### Finding the pressure at which InBi3S6 (R3m) reaches a target density

The task is to find the pressure at which InBi3S6 (R3m) has a density of 6.41 g/cm³, to within 0.01 g/cm³. Each run uses rev-vdW-DF2 in VASP. Runs can only be done at 0, 0.5, 1 and 1.5 GPa. Nothing in between is available.

Starting at 0 GPa, the calculation returns 6.16 g/cm³. The value so far is too low. Since pressure raises the density, the next run moves to 0.5 GPa, which gives 6.26 g/cm³. The last step went the right way but not far enough, so the next run is at 1 GPa. It gives 6.34 g/cm³. A straight line through the last two runs reaches the target at about 1.44 GPa. The nearest available setting is 1.5 GPa, which gives 6.41 g/cm³. This meets the tolerance, which ends the search after four runs.